Let's search 10 crystals of space group P-43m for one whose density of states near the Fermi level comes to 0.445 states/eV per atom, within 0.020 states/eV per atom, calculating one candidate at a time with PBE in Quantum ESPRESSO 7.5. The table gives the mean atomic mass for all the candidates, known beforehand.

| candidate | mean atomic mass (u) |
|---|---|
| GaIn3Bi4 | 156 |
| Ta4GeC3 | 104 |
| Mg3Cu3P4 | 39 |
| In4Sb3N | 105 |
| Mg3Cu3Bi4 | 110 |
| Ni4N | 50 |
| AlGa3Bi4 | 134 |
| Mg3Cu3Sb4 | 75 |
| Mg3Cu3As4 | 56 |
| Ga4Sb3P | 84 |

So for crystals of space group P-43m, earlier results say the mean atomic mass and the density of states near the Fermi level mostly move in opposite directions. A higher mean atomic mass tends to mean a lower density of states near the Fermi level, and we pick on that basis.

Our first calculation is for Ga4Sb3P, which comes to 0.022 states/eV per atom.

This undershoots. The search turns to Mg3Cu3P4, whose mean atomic mass is lower at 39 u. The result is 0.538 states/eV per atom.

If the change between the last two results were linear, the target would sit at a mean atomic mass of about 47 u. Among those left, Ni4N is closest at 50 u. It gives 0.920 states/eV per atom.

Here the rule of thumb fails, since Ni4N ends up further from the target, so something besides the mean atomic mass plays a part. A higher mean atomic mass is sought next because the value is too high, and Mg3Cu3Sb4, with a mean atomic mass of 75 u, gives 0.457 states/eV per atom.

So this is the crystal we were looking for.